Among 14 crystals of space group P-4m2, we look for a maximum zone-centre phonon frequency without LO shift of 166.9 cm⁻¹, within 30.0 cm⁻¹, and run PET-OMat-S in UPET 0.3.1 on one candidate at a time. The table below lists the mean nearest-neighbour distance of every candidate from earlier calculations.

| candidate | mean nearest-neighbour distance (Å) |
|---|---|
| Hf3Al2Pb3C2 | 2.49 |
| Cd2Co3Ni3C2 | 2.08 |
| Hf4TiSi2GeO16 | 1.78 |
| RbInCuN2 | 2.35 |
| In4SbP2N | 2.49 |
| Ti3V3Tl2C2 | 2.25 |
| ScTaFe3Pt3 | 2.69 |
| Y2MnFePb2 | 2.94 |
| NiPd2IrGe2 | 2.45 |
| La2CuIrSb4 | 2.96 |
| AlPN2 | 1.92 |
| VGeSnC | 2.23 |
| SiGeSn2O8 | 1.72 |
| Ti4Ni3P8 | 2.38 |

The choice follows a trend in earlier results for crystals of space group P-4m2: a larger mean nearest-neighbour distance usually comes with a lower maximum zone-centre phonon frequency without LO shift. Our first calculation, on Ti4Ni3P8, returns 387.8 cm⁻¹. The result exceeds the target. We therefore pick ScTaFe3Pt3, whose mean nearest-neighbour distance is larger at 2.69 Å, and obtain 246.4 cm⁻¹. A linear estimate from the last two results suggests a mean nearest-neighbour distance of about 2.86 Å. Among those left, Y2MnFePb2 is nearest, at 2.94 Å. Its result is 192.3 cm⁻¹. This crystal is the one the search looks for, so it ends here.